This search looks for the pressure at which the mean nearest-neighbour distance of Si5Ge3 (P-43m) comes to 2.3587 Å, within 0.0009 Å. Each run uses PET-MAD-S 1.6 in UPET. Only the values 0, 0.5, 1, 1.5 and 2 GPa can be sampled in the calculations.

At 0 GPa, the first run gives 2.3772 Å. The last value was too high. It is known that pressure usually brings the atoms closer together. This points to 1 GPa as the next setting. The run gave 2.3677 Å. A straight line through the last two runs reaches the target at about 1.95 GPa. The nearest available setting is 2 GPa, which gives 2.3587 Å. This meets the target of 2.3587 Å within the tolerance. The search ends.